### Fe2PdPt (Cmmm): reaching a set mean nearest-neighbour distance by adjusting pressure

I am looking for the pressure at which the mean nearest-neighbour distance of Fe2PdPt (Cmmm) comes to 2.5990 Å (within 0.0020 Å), using EAM in LAMMPS. Runs are possible only at 0, 2, 4, 6 and 8 GPa, so the answer has to come from these settings.

At 0 GPa I get 2.6237 Å.

The value so far was too high. Since pressure usually brings the atoms closer together, I moved to 4 GPa, on the side this points to, and obtained 2.6038 Å.

The change was in the right direction but too small. At 6 GPa, further along, the result is 2.5938 Å.

No setting meets the tolerance. The target of 2.5990 Å lies between the results for 4 GPa and 6 GPa, which are neighbours among the available settings, but neither result is close enough. The closer of the two is 4 GPa, at 2.6038 Å. A straight line between the two results reaches the target at about 5.0 GPa.